Question: at which pressure does the density of KLaTi2O6 (Amm2) reach 5.153 g/cm³, within 0.010 g/cm³? Calculations with PBE in Quantum ESPRESSO 7.5 answer it. Runs are possible only at 0, 2, 4 and 8 GPa.

A run at 0 GPa opens the search with 5.009 g/cm³. With the value too low, the search turns to 2 GPa, because pressure raises the density. The run gives 5.087 g/cm³. A straight line through the last two results puts the target at roughly 3.7 GPa. At 4 GPa, the nearest setting available, the value is 5.156 g/cm³. The result is close enough to the target of 5.153 g/cm³. The search stops here.